Adjusting biaxial strain in the (111) plane to reach a target density in BaTaO3 (cubic perovskite)

The task is to find the biaxial strain in the (111) plane that brings the density of BaTaO3 (cubic perovskite) to 8.994 g/cm³ within 0.020 g/cm³. To this end, calculations were performed with LDA in VASP 6.6.1. It should be noted that results can be obtained only at -2, -1, 0, +1 and +2 %.

The initial run was made at 0 % and produced 9.184 g/cm³. Because stretching a crystal usually lowers its density, a value that is too high indicates which side of the range to pursue. The run at +2 % was chosen on that basis and yields 9.001 g/cm³. The result is within the tolerance, so no further runs are required.